### Finding the biaxial strain in the (0001) plane that gives MgZnO2 (R3m) a chosen minimum direct gap

Calculations with LDA in SIESTA are used to find out at which biaxial strain in the (0001) plane the minimum direct gap of MgZnO2 (R3m) equals 1.895 eV, within 0.004 eV. Only the following settings are available for runs: -1.2, 0, +1.2 and +2.4 %.

Starting at 0 %, we find 1.883 eV. Too low, but a single point says nothing about the slope. We therefore run at +2.4 %, which gives 1.820 eV. That step led away from the target, so we go to the other side, to -1.2 %, and find 1.902 eV. We are left with two neighbouring settings, -1.2 % and 0 %, whose results bracket the target of 1.895 eV without either falling within the tolerance. The closer result belongs to -1.2 %: 1.902 eV. A straight line through both results meets the target at about -0.8 %.